It is asked which of 9 crystals of space group R-3m that contain aluminium has a bulk modulus of 40.79 GPa, within 6.00 GPa. The bulk modulus is calculated with PET-MAD-S 1.6 in UPET 0.3.1 for one candidate at a time.

Values of the mean nearest-neighbour distance are available from earlier calculations for all candidates and are summarised in the following table.

| candidate | mean nearest-neighbour distance (Å) |
|---|---|
| ScAl2InN4 | 2.1214 |
| AlGa4N5 | 2.0840 |
| Ta2AlC | 2.3465 |
| Al4CuPt | 2.5102 |
| TaAlC2 | 2.1771 |
| BaSr4Al9 | 2.9811 |
| Sc4AlN5 | 2.1888 |
| YScAl2N4 | 2.1678 |
| Al2Ga5N7 | 2.0786 |

Among crystals of space group R-3m that contain aluminium, earlier results indicate that the bulk modulus is mostly lower where the mean nearest-neighbour distance is larger. The candidates are selected with this in mind.

For the first candidate, TaAlC2, the calculation gives 252.33 GPa.

To lower the result, a crystal with a larger mean nearest-neighbour distance is required, and BaSr4Al9, with 2.9811 Å, is selected. It gives 43.53 GPa.

The result lies within the tolerance of the target, so this is the crystal that was looked for, and the search is concluded after two runs.